The lattice parameter a of ZrTi2Pb3O9 (Cmmm) should come to 5.6336 Å, within 0.0020 Å. The question is which pressure achieves this, and PBEsol calculations in VASP 6.6.1 settle it. The calculations could be run only at 0, 1.5, 3 and 4.5 GPa.

The search begins at 0 GPa, which gives 5.6505 Å. The result is too high. Basic physics says that pressure usually shortens the lattice parameters. This makes 1.5 GPa the sensible next setting. It returns 5.6337 Å. That is within the tolerance, so the search ends here.